Selection of a crystal with a target elastic constant C44 from crystals of four elements

Among 11 crystals of four elements, the one with an elastic constant C44 of 31.34 GPa, within 2.00 GPa, is sought. The elastic constant C44 is calculated with PET-MAD-S 1.6+D3(BJ) in UPET 0.3.1 for one candidate at a time.

Below, each candidate is listed with its mean nearest-neighbour distance from earlier calculations.

\begin{tabular}{lrr}
\hline
candidate & structure & mean nearest-neighbour distance (Å) \\
\hline
GaIn2SbP2 & P3m1 & 2.491 \\
TiSnSe3S & P3m1 & 2.587 \\
AlCd2AgS4 & I-42m & 2.358 \\
MgZnPF & P-6m2 & 2.262 \\
Zn4HgSe2S3 & R3m & 2.366 \\
BiAsTe2Se & R3m & 2.912 \\
Ti2Pt2SiGe & P-4m2 & 2.539 \\
TiSn2Se2S4 & P-3m1 & 2.558 \\
Be3CdSeS3 & P3m1 & 2.140 \\
Ga3In3WO12 & R3 & 1.939 \\
GeSnSe3S & P3m1 & 2.593 \\
\hline
\end{tabular}

The choice of candidates is guided by earlier results for crystals of four elements, in which a larger mean nearest-neighbour distance mostly goes with a lower elastic constant C44.

1. The calculation of GeSnSe3S is carried out first and gives 8.81 GPa.
2. This result is below the target, so a crystal with a smaller mean nearest-neighbour distance is taken next: AlCd2AgS4, whose mean nearest-neighbour distance is 2.358 Å. It gives 25.21 GPa.
3. From the last two results, a linear estimate points to a mean nearest-neighbour distance of roughly 2.270 Å. Among those left, MgZnPF is closest with 2.262 Å. It returns 30.06 GPa.

Since 30.06 GPa, obtained for MgZnPF, is within the accepted tolerance, MgZnPF is taken as the result of the search.